Screening films with (110) faces for a given ionisation energy

The question is which of 13 films with (110) faces has an ionisation energy within 0.100 eV of 8.446 eV. Calculations with r2SCAN in VASP are made for one candidate after another. For each candidate, the mean nearest-neighbour distance is available from earlier calculations. The table that follows gives these values.

| candidate | crystal structure | film | mean nearest-neighbour distance (Å) |
|---|---|---|---|
| CdSnP2(110) | I-42d | 4.2 Å | 2.454 |
| AlCuS2(110) | I-42d | 5.6 Å | 2.214 |
| GeO2(110) | I-42d | 9.0 Å | 1.716 |
| LiMgAs(110) | half-Heusler | 6.6 Å | 2.605 |
| ZnSnAs2(110) | I-42d | 8.3 Å | 2.485 |
| SrF2(110) | fluorite | 8.2 Å | 2.439 |
| ReMoTe2S2(110) | Imm2 | 10.0 Å | 2.465 |
| Al3As2N(110) | – | 12 Å, N at the surface | 2.192 |
| Rb2SiF6(110) | Fm-3m | 11.9 Å | 1.968 |
| Ba2YNbO6(110) | Fm-3m | 12.0 Å | 2.156 |
| AlGa2As3(110) | Cmc2_1 | 11.8 Å | 2.422 |
| SiO2(110) | rutile | 14.8 Å | 1.736 |
| Nb2O5(110) | C2/m | 11.0 Å | 1.840 |

The choice of candidates rests on earlier results for films with (110) faces. In these, the ionisation energy is mostly lower where the mean nearest-neighbour distance is larger. The first calculation is for Al3As2N(110). It yields an ionisation energy of 4.723 eV. Since the result is too low, GeO2(110) is chosen next for its smaller mean nearest-neighbour distance of 1.716 Å. It yields 8.463 eV. The target was 8.446 eV, and this result lies within the tolerance. This crystal is therefore the one that was sought.